The aim is to find the pressure that brings the minimum direct gap of Si3SnO8 (C2/m) to 3.587 eV with a tolerance of 0.020 eV. Calculations are carried out at the PBEsol level in VASP. Runs are available exclusively at 0, 3, 6 and 9 GPa, and no intermediate settings were examined.

Starting at 0 GPa, we obtain 3.316 eV. The starting setting lay at the end of the available range and produced a value that was too low. Only settings on one side are thus admissible, and 6 GPa, tested next, gives 3.583 eV. As this matches 3.587 eV within the tolerance, the procedure is complete after two runs.